Which of 9 crystals of space group Amm2 that contain iodine has a band gap of 1.021 eV, within 0.040 eV? The band gap is calculated with r2SCAN in the unnamed code, one candidate at a time. Values of volume per atom for the candidates, taken from earlier calculations:

| candidate | volume per atom (Å³) |
|---|---|
| PbP2H5CI3 | 25.4 |
| K4Na4ICl3O2 | 27.4 |
| K4Na4I3ClO2 | 29.8 |
| SnH5CI3N2 | 21.8 |
| Ag5PS4I2 | 24.3 |
| SnP2H5CI3 | 26.1 |
| GeP2H5CI3 | 25.8 |
| SnAs2H5CI3 | 28.0 |
| InTlPb2I6 | 42.0 |

Among crystals of space group Amm2 that contain iodine, those with a larger volume per atom have mostly had a larger band gap in earlier results, and the choice of candidates follows this.

InTlPb2I6 comes first and gives 2.306 eV.

This is too high, so a crystal with a smaller volume per atom comes next: GeP2H5CI3, with 25.8 Å³. It gives 1.134 eV.

A linear estimate from the last two results places the target near a volume per atom of 24.2 Å³. The closest remaining candidate is Ag5PS4I2, at 24.3 Å³, giving 1.505 eV.

With Ag5PS4I2, the result moves away from the target despite its volume per atom. The search proceeds. To bring the value down, SnH5CI3N2 with a smaller volume per atom (21.8 Å³) is calculated next: 0.997 eV.

The result is within the tolerance, and this crystal is the one sought.